Among 14 crystals that contain germanium, the aim was to find one with a band gap of 2.08 eV within 0.08 eV. The band gap was calculated for one candidate at a time with HSE06@PBE in GPAW. These calculations were performed on structures previously relaxed with rev-vdW-DF2. For all candidates, the mean atomic mass had been determined previously. The values are listed below.

```
candidate,structure,mean atomic mass (u)
Ge4Se3S,Pmc2_1,69.94
Mg2GePbO4,Cm,49.05
Ge7SnSe6S2,Pm,72.82
GeSe,Cmcm,75.80
ZnGeO2,C2/m,42.50
GaGe2BiS5,P3m1,64.92
GeC,P-6m2,42.32
Y2GeSb2Te7,P3m1,115.60
GeSnBi4S8,C2/m,91.70
CdGe2I6,P-3m1,113.23
YGeSb3Te7,P3m1,118.33
Ge5O6,P2_1/c,41.74
GeSnTeS,R3m,87.75
ZrGeTe4,Cmc2_1,112.38
```

Candidates were selected using the trend found earlier for crystals that contain germanium: a higher mean atomic mass mostly came with a smaller band gap.

A first calculation for GeSe yielded a band gap of 0.79 eV. As the last result was too low, the search moved to a lower mean atomic mass and took Ge5O6 (41.74 u), giving 2.97 eV. A linear estimate from the two most recent results put the target near a mean atomic mass of 55.65 u. The closest remaining candidate was Mg2GePbO4, with 49.05 u, which yielded 2.13 eV. At 2.13 eV, the value for Mg2GePbO4 satisfied the target.